A wanted shear modulus among crystals that contain rubidium

Which of 12 crystals that contain rubidium has a shear modulus of 10 GPa, within 1 GPa? We calculate the shear modulus with MACE-MPA-0 in MACE 0.3.16, one candidate at a time. The mean nearest-neighbour distance of each candidate is known from earlier calculations and appears below.

| candidate | structure | mean nearest-neighbour distance (Å) |
|---|---|---|
| CsRbCl2 | P-3m1 | 3.3945 |
| RbMgBO3 | P6_3/mmc | 1.7638 |
| Rb6PbO5 | I4mm | 2.5358 |
| Rb2KTa2NbO9 | P3m1 | 2.1113 |
| Rb2PtH4 | I4/mmm | 2.0366 |
| Rb4AuIrC4 | P-3m1 | 2.1811 |
| RbMg4As2P | P4/mmm | 2.7803 |
| Rb4SeS4 | P-43m | 2.8209 |
| RbKNb2O6 | Pma2 | 2.1045 |
| Rb2K2Br2O | I4/mmm | 2.9137 |
| RbKNb2O6 | P4mm | 2.1095 |
| Rb3K3Ag2O2 | P4mm | 2.9281 |

For crystals that contain rubidium, earlier results link a larger mean nearest-neighbour distance to a lower shear modulus in most cases. The search uses this to pick candidates.

1. We start with CsRbCl2. Its shear modulus comes out as 3 GPa.
2. That is too low, so the next candidate has a smaller mean nearest-neighbour distance: Rb3K3Ag2O2, at 2.9281 Å. It gives 10 GPa.

This crystal meets the target of 10 GPa. The search ends after two runs.